### Locating a crystal of a given density among crystals of three elements

We ask which of 9 crystals of three elements has a density of 5.62 g/cm³, within 0.09 g/cm³, and calculate the density one candidate at a time with PBE in the unnamed plane-wave code. For every candidate, we know the mean atomic mass in advance, as the table shows.

| candidate | structure | mean atomic mass (u) |
|---|---|---|
| ZrPd2Se5 | P-3m1 | 87.36 |
| Sr3Zn2H | P6/mmm | 65.77 |
| Nb3CrGa | Pm-3m | 80.09 |
| Ba2TeS | P4/mmm | 108.58 |
| CsHS | I4/m | 55.33 |
| Sc2GaN3 | P-3m1 | 33.61 |
| Sn5P2S2 | P6/mmm | 79.96 |
| BaZn2H6 | Fm-3m | 30.46 |
| Ga2SiS | P4/mmm | 49.90 |

Among crystals of three elements, a higher mean atomic mass mostly goes with a higher density, according to earlier results. The search uses this to pick the next candidate. The search starts with Sc2GaN3 and yields 5.12 g/cm³. The result falls short of the target. We therefore pick Ga2SiS, whose mean atomic mass is higher at 49.90 u, and obtain 4.52 g/cm³. Against expectation from the mean atomic mass, the value for Ga2SiS lies further from the target. We carry on with the search. Since the value lies below the target, we choose a higher mean atomic mass and calculate Sn5P2S2 (79.96 u), which gives 5.62 g/cm³. With this result the search finds its crystal and stops after three runs.